This search fixes the biaxial strain in the (0001) plane for which Na3Sb (P6_3/mmc) reaches a band gap of 0.518 eV, give or take 0.004 eV. Calculations: PBE+D3(BJ), the unnamed code. The only settings we can calculate are -1.5, -0.75, 0, +0.75 and +1.5 %.

The run at +0.75 % gives 0.544 eV.
The result lies above the target. To find out which way to go, we run at +1.5 % and get 0.520 eV.
This is within the tolerance, so the search stops here.